**What strain along [100] under uniaxial stress gives MnFeCo (I4mm) the wanted volume per atom**

Aim of these runs: find the strain along [100] under uniaxial stress at which the volume per atom of MnFeCo (I4mm) comes to 11.033 Å³ within 0.005 Å³. Method: PBEsol, program: Quantum ESPRESSO. Runs are possible at -2, -1, 0, +1 and +2 % only, so I have to work with those points.

The first setting I try is 0 %. Result: 11.055 Å³. The value so far is too high. Since stretching a crystal usually gives it more volume, I moved to -1 %, which gives 11.030 Å³. That is within the tolerance, so I stop here after two runs. For exactly 11.033 Å³, interpolation between the runs gives a setting of about -0.88 %.